At what share of K replaced by Rb does the density of KF (rock salt) come to 3.103 g/cm³, within 0.070 g/cm³? Calculations with PET-OMAD-S in UPET will settle this. The calculations are limited to a fixed set of settings, namely 0, 25, 50, 75 and 100 %, and no values in between are available.

Starting at 25 %, we find 2.939 g/cm³. That is too low, and from one run we cannot tell which way to go. So we try 50 % as well, which gives 3.282 g/cm³. So the search stops short. The results for 25 % and 50 %, which are adjacent settings, bracket the target of 3.103 g/cm³, but neither is close enough. Of the two, 25 % comes nearer, at 2.939 g/cm³. Drawing a straight line between them, the target would be reached at about 37 %.